Screening crystals that contain oxygen by band gap

Among 8 crystals that contain oxygen, which one has a band gap of 3.0 eV (within 0.1 eV)? We compute candidates singly with PBE+D3(BJ) in VASP 6.6.1.

From earlier calculations we already know the formation energy of every candidate. The table collects these values.

| candidate | structure | formation energy (eV/atom) |
|---|---|---|
| ZnPO3 | R3 | −1.53 |
| Ga2CdGeO6 | P-3m1 | −1.51 |
| AlGaO3 | R3m | −2.34 |
| SnPbO2 | I-4m2 | −1.27 |
| LuAlO3 | P3m1 | −3.20 |
| AlHO2 | Pnnm | −2.35 |
| Sb2AsPO8 | Pm | −1.61 |
| MgSnO2 | P2_1/m | −1.88 |

Earlier results on crystals that contain oxygen guide the search. In that group, crystals whose formation energy is higher mostly have a smaller band gap.

A first calculation for ZnPO3 yields 1.9 eV. We need a lower formation energy and take Sb2AsPO8, with −1.61 eV/atom. It returns 3.0 eV. With this the target 3.0 eV is reached, and this crystal is our answer. The search uses two runs.